## Crystals that contain molybdenum: picking one by its transverse speed of sound

Our task is to find, among 10 crystals that contain molybdenum, a crystal with a transverse speed of sound of 2.978 km/s, within 0.080 km/s. Each candidate gets its own PET-OMat-S calculation in UPET. The mean atomic mass is known for each crystal, and we list it below:

| candidate | structure | mean atomic mass (u) |
|---|---|---|
| Nb2Mo3 | R-3m | 94.7 |
| W4MoN5 | P-6m2 | 90.1 |
| Nb2Cr3Mo | R-3m | 73.0 |
| WMoO6 | P6/mmm | 47.0 |
| NbMo2CN2 | P-6m2 | 54.1 |
| CoNiMo6 | Pm-3 | 86.7 |
| Ta2Mo3 | R-3m | 129.9 |
| TaMoN2 | P-6m2 | 76.2 |
| W2MoSi6 | C222 | 70.2 |
| Zr2MoN3 | P-3m1 | 53.4 |

Among crystals that contain molybdenum, a higher mean atomic mass mostly goes with a lower transverse speed of sound, judging by earlier results. That guides our choice here. The first candidate is TaMoN2, which gives 3.911 km/s. Too high. We move to a higher mean atomic mass and take Nb2Mo3, whose mean atomic mass is 94.7 u. It gives 2.864 km/s. A straight line through the last two results puts the target at a mean atomic mass of about 92.7 u. Of the crystals left, W4MoN5 comes nearest, at 90.1 u, and gives 3.038 km/s. This crystal fits 2.978 km/s, and the search ends here after three runs.